**Search among crystals that contain copper for a given volume per atom**

Which of 12 crystals that contain copper has a volume per atom of 13.87 Å³ within 0.40 Å³? Volume per atom is calculated one candidate at a time with PBEsol in Quantum ESPRESSO. Mean atomic mass, already known, for each candidate:

| candidate | structure | mean atomic mass (u) |
|---|---|---|
| RbCu4S3 | P4/mmm | 54.48 |
| AlCuW2O8 | P2 | 48.85 |
| Rb2InCuF6 | Fm-3m | 46.33 |
| LiAl10CuO16 | P2/m | 21.30 |
| In2CuAgS4 | P-4m2 | 66.16 |
| Al3NiCu2 | P4/mmm | 44.46 |
| CuW | R-3m | 123.69 |
| CuAuSn2 | P3m1 | 124.48 |
| Ni3Cu3Sb2 | P-4m2 | 76.28 |
| SrLa2Cu2O6 | I4/mmm | 53.50 |
| AlCuAu2 | I-4m2 | 121.12 |
| Al4CuPt | P4/mmm | 61.09 |

For crystals that contain copper, earlier results link a higher mean atomic mass mostly to a larger volume per atom. The choice of candidates follows this.

1. The first candidate, AlCuW2O8, gives 10.35 Å³.
2. Since the result falls short, the next pick has a higher mean atomic mass: Ni3Cu3Sb2 at 76.28 u, yielding 13.18 Å³.
3. Since the target is undershot, the next candidate is CuW, whose mean atomic mass is higher at 123.69 u, and it returns 13.87 Å³.

This crystal is the one looked for, and the search ends here.